A search among crystals that contain hydrogen for a chosen band gap

I searched 10 crystals that contain hydrogen for a band gap of 3.057 eV, allowing 0.200 eV. The calculations were made with r2SCAN in Quantum ESPRESSO 7.5, one candidate after another. The crystal structures had been relaxed beforehand with PBE+D3(BJ).

The known values of mean atomic mass for the candidates are these:

| candidate | mean atomic mass (u) |
|---|---|
| Rb5PH2 (P4/mmm) | 57.54 |
| KH2N (P4_2/ncm) | 13.78 |
| SrHBr (P4/nmm) | 56.18 |
| SrHI (P4/nmm) | 71.84 |
| LiHO (Cmcm) | 7.98 |
| LiH2N (P4_2/ncm) | 5.74 |
| TaVH2S6 (R3) | 42.63 |
| HC (P-3m1) | 6.51 |
| LiHO (P4/nmm) | 7.98 |
| H2O (C222_1) | 6.00 |

The search was guided by a trend seen in earlier results for crystals that contain hydrogen, namely that a higher mean atomic mass mostly comes with a smaller band gap.

The first candidate was Rb5PH2, for which the band gap came out as 0.514 eV.

To bring the value up, the next crystal needed a lower mean atomic mass. I took KH2N, with 13.78 u, and the result was 3.030 eV.

This result, 3.030 eV for KH2N, is within the tolerance, so the search ended after two runs.